**Maximum zone-centre phonon frequency without LO shift screening of crystals that contain molybdenum**

Goal: pick, from 10 crystals that contain molybdenum, a crystal with a maximum zone-centre phonon frequency without LO shift of 438 cm⁻¹ within 20 cm⁻¹. The maximum zone-centre phonon frequency without LO shift comes from PET-MAD-S 1.6 runs in UPET, one candidate at a time.

Below, the table shows the mean atomic mass already available for all candidates.

```
candidate           mean atomic mass (u)
Nb2Mo3N5 (P-6m2)                   54.37
TiMoC (P31m)                       51.94
MoGe2 (I4/mmm)                     80.40
W2MoSi3Ge3 (I4mm)                  85.09
Hf2Mo2C3N (R3m)                    74.87
RuMo (WC type)                     98.51
Mg2MoN2F (P-6m2)                   31.93
TaPtMo2 (P4_2/mmc)                141.98
VMoC2 (R3m)                        42.73
ZrMoO5 (Pm)                        38.17
```

Among crystals that contain molybdenum, those with a higher mean atomic mass mostly have a lower maximum zone-centre phonon frequency without LO shift, according to earlier results. We use this to choose the next candidate. Starting with TiMoC, we obtain 608 cm⁻¹. Above target. Next comes Hf2Mo2C3N, with a higher mean atomic mass (74.87 u), and the result is 626 cm⁻¹. The value for Hf2Mo2C3N goes the wrong way despite its mean atomic mass. The rule of thumb has limits, and the search carries on. To bring the value down, we pick a crystal with a higher mean atomic mass, RuMo at 98.51 u. It gives 148 cm⁻¹. A linear estimate places the target at about 84.17 u in mean atomic mass, so we run W2MoSi3Ge3, whose mean atomic mass of 85.09 u is nearest. The result is 424 cm⁻¹. This crystal meets the target of 438 cm⁻¹, so the search ends after four runs.